# Searching crystals that contain cadmium for a given bulk modulus

Problem: which of the 13 crystals that contain cadmium has a bulk modulus of 52.38 GPa, to within 0.80 GPa? The bulk modulus is calculated with r2SCAN in GPAW, one candidate at a time. For reference, earlier calculations provide the mean nearest-neighbour distance of every candidate:

```
candidate            mean nearest-neighbour distance (Å)
Na2CdSiS4 (I-42m)                                  2.338
Cd3Se2S (I-4m2)                                    2.602
Al2GaCd3As3Se3 (Cm)                                2.490
ZnCdHg2SeS3 (Pmm2)                                 2.466
CdTe (zinc blende)                                 2.832
Cd3TeS2 (P3m1)                                     2.585
CdTe (wurtzite)                                    2.833
Cd2TeSe (P3m1)                                     2.700
ZnCdTe2 (P3m1)                                     2.694
Zn2CdTe3 (P3m1)                                    2.668
ZnCd3Te3S (Amm2)                                   2.643
BaCd2P2 (P-3m1)                                    2.789
Cd2TeSe (Pmn2_1)                                   2.696
```

Earlier results for crystals that contain cadmium show that those with a larger mean nearest-neighbour distance mostly have a lower bulk modulus. This guides the choice.

The first candidate is ZnCdHg2SeS3. Its bulk modulus comes out at 60.07 GPa. The result is too high, so a crystal with a larger mean nearest-neighbour distance comes next: Cd3TeS2, with a mean nearest-neighbour distance of 2.585 Å. It gives 52.05 GPa. That matches the target within the tolerance, and the search is complete after two runs.